Using PySCF with HSE06, we looked for the biaxial strain in the (001) plane at which InP (zinc blende) attains a minimum direct gap of 0.99 eV, accepting results within 0.01 eV. We used structures that had previously been relaxed with PBE. Runs are available at -0.5, 0, +0.5 and +1 % and at no other settings.

A first run at 0 % returns 1.05 eV. The value lies above the target. With only one point we cannot tell the direction, so we tried +0.5 % next and obtained 0.98 eV. The result falls within the tolerance, so this setting is the one we keep.